The aim is to find the pressure at which the density of Ga3InSb4 (R3m) reaches 5.896 g/cm³, within 0.070 g/cm³. Calculations with PET-OMat-S in UPET 0.3.1 are used to answer this. Calculations are available only at 0, 2, 4 and 8 GPa, so the question can be answered only for these settings.

The first run, at 8 GPa, gives 6.116 g/cm³. Given that pressure raises the density, and that the present value is too high, the setting 4 GPa follows. Its result is 5.765 g/cm³. The target 5.896 g/cm³ falls between the results for 4 GPa and 8 GPa, which are adjacent settings. Both miss the tolerance. Closest: 4 GPa, at 5.765 g/cm³. A straight line between the two results crosses the target near 5.5 GPa.